Finding the biaxial strain in the (001) plane that gives MoCl3 (C2/m) a chosen density

For MoCl3 (C2/m), the question is which biaxial strain in the (001) plane brings the density to 3.88 g/cm³ within 0.01 g/cm³. Calculations with rVV10 in the unnamed code were used to find out. For this part of the report, the only settings that could be modelled were -3.6, -2.4, -1.2 and 0 %.

I started at 0 %, which gives 3.70 g/cm³. It is known that stretching a crystal usually lowers its density. As the result up to this point was too low, this pointed towards −1.2 %, which gave 3.76 g/cm³.

A straight line through the last two runs reaches the target at about −3.6 %. The nearest available setting is −3.6 %, which gives 3.88 g/cm³. This is close enough to 3.88 g/cm³ to meet the tolerance, and so the search ended.